### KCl (rock salt): density controlled by pressure

For KCl (rock salt), the pressure is sought at which the density equals 2.50 g/cm³ within 0.03 g/cm³. All runs use MACE-MPA-0 in MACE. Calculations are available only at the following settings: 0, 2, 4 and 8 GPa.

At 0 GPa, the starting point, the result is 1.89 g/cm³.

At this point the value is too low. From physics, pressure raises the density, so 4 GPa comes next, with a result of 2.26 g/cm³.

On a straight line through the previous two results the target falls at about 6.6 GPa. Running at 8 GPa, the nearest setting, gives 2.48 g/cm³.

The search is complete after three runs, since the result lies within the tolerance.